The question here is which of 9 films that contain tellurium has a band gap of 1.24 eV, within 0.09 eV. The band gap is calculated one candidate at a time with HSE06 in the unnamed code. Earlier calculations provide the mean nearest-neighbour distance for every candidate, as summarised below.

| candidate | crystal structure | film | mean nearest-neighbour distance (Å) |
|---|---|---|---|
| GeSn4Te5(110) | I4 | 13.9 Å | 2.9120 |
| Mg2Cd3Te3Se2(010) | Cm | 8.9 Å | 2.6361 |
| Zn4CdTeSe4(100) | Imm2 | 8.2 Å | 2.4607 |
| In2CuAgTe2Se2(100) | C2 | 15.2 Å | 2.5626 |
| Zn2BeTeSe2(11-20) | P3m1 | 4.0 Å | 2.3001 |
| ZnBeTe2(110) | I-42d | 10.3 Å | 2.4620 |
| Sn2Te5(100) | C2/m | 11.7 Å | 2.8370 |
| Mg2CdHgTe4(11-20) | P3m1 | 4.6 Å | 2.7368 |
| Sc6TeO12(10-11) | R-3 | 11.8 Å | 1.9516 |

Since earlier results for films that contain tellurium show that a larger mean nearest-neighbour distance mostly goes with a smaller band gap, the mean nearest-neighbour distance serves as a guide in this search. For Zn4CdTeSe4(100), the first crystal calculated, the result is 2.43 eV. The result lies above the target. We therefore move to a larger mean nearest-neighbour distance and calculate Mg2CdHgTe4(11-20) (2.7368 Å), which yields 3.00 eV. For Mg2CdHgTe4(11-20) the value moved the wrong way, which shows that the mean nearest-neighbour distance is not the only factor. The search continues from here. To bring the value down, we go to a larger mean nearest-neighbour distance. The candidate GeSn4Te5(110), at 2.9120 Å, gives 1.20 eV. This is the crystal that was looked for, so the search ends here.